We have 13 crystals of space group R-3m that contain oxygen. We want one whose elastic constant C44 is 68.0 GPa, give or take 3.0 GPa. The elastic constant C44 comes from SevenNet-0 calculations in SevenNet, one crystal after another. We already know the formation energy of every candidate from earlier calculations. Here they are.

| candidate | formation energy (eV/atom) |
|---|---|
| Ba2Pt3O8 | −1.252 |
| Zr4HfC2O3 | −1.861 |
| ScZn2Al3O8 | −2.700 |
| Cs2Sc2SO3 | −2.460 |
| Cu3AgO2 | −0.377 |
| Zr3GeO8 | −2.728 |
| Zr2CO | −1.767 |
| KBiO2 | −1.356 |
| KAsO2 | −1.046 |
| Al2Tl2SO3 | −1.832 |
| Mg2Ti3GaO8 | −2.688 |
| NaCu3O2 | −0.680 |
| K2ZnS2O6 | −1.588 |

In crystals of space group R-3m that contain oxygen, formation energy and elastic constant C44 mostly move in opposite directions: a higher formation energy goes with a lower elastic constant C44. Earlier results show this, and we use it here.

We start with K2ZnS2O6. The result is 14.7 GPa. This is too low. So the next crystal should have a lower formation energy. We take Mg2Ti3GaO8, with formation energy −2.688 eV/atom. It gives 51.9 GPa. Too low. We move to a lower formation energy and pick Zr3GeO8, whose formation energy is −2.728 eV/atom. This gives 143.4 GPa. The result is above the target. Next: a crystal with a higher formation energy, namely ScZn2Al3O8 (−2.700 eV/atom). Result: 69.0 GPa. This is the crystal we wanted. It took four runs.